This search looks for the thickness of a film with (001) faces giving SiO2 (P4_12_12) a band gap of 3.351 eV, with a tolerance of 0.020 eV. Each run is an RPBE calculation in Quantum ESPRESSO 7.5. These runs used structures relaxed previously with PBE. The set-up allows 5.3, 7.1, 8.9 and 10.7 Å only, so any answer has to come from one of these.

Starting at 8.9 Å, the result is 3.628 eV. The value is above the target. With only one point the direction is unknown, so we try 10.7 Å, which gives 3.698 eV.

The change was in the wrong direction, so 5.3 Å, on the opposite side, is tried next. It gives 3.340 eV. That is within the tolerance of the target, so the search stops here after three runs.